The question addressed here is which of 10 crystals that contain sulfur reaches a band gap of 0.790 eV, with a tolerance of 0.100 eV. It is answered by calculating the band gap with evGW0@PBEsol in VASP 6.6.1, candidate by candidate. The structural parameters on which these values rest were obtained in an earlier relaxation with PBEsol. The following table lists the candidates together with their mean atomic mass, which is already known.

| candidate | structure | mean atomic mass (u) |
|---|---|---|
| InAgS2 | R-3m | 71.70 |
| VCu3S4 | P-43m | 46.23 |
| Mg2Zn3CdS6 | P31m | 45.79 |
| MgZnS2 | P-4m2 | 38.45 |
| CdZnS2 | P3m1 | 60.48 |
| In2Ag2Te3S | C2 | 107.53 |
| MgZnS2 | P3m1 | 38.45 |
| In2Ag2S3O | Pm | 69.69 |
| MgZn3Cd2S6 | P31m | 53.14 |
| Li2In2Te3S | C2 | 82.30 |

For crystals that contain sulfur, previous results show a tendency for the band gap to be smaller where the mean atomic mass is higher. This is used to guide the search. Mg2Zn3CdS6 is taken as the starting candidate, and its band gap is found to be 3.696 eV. That is too high, so the next candidate has a higher mean atomic mass: In2Ag2Te3S, at 107.53 u. It gives 0.764 eV. This lies within the tolerance around the target of 0.790 eV, so this crystal is the one sought. The search required two runs.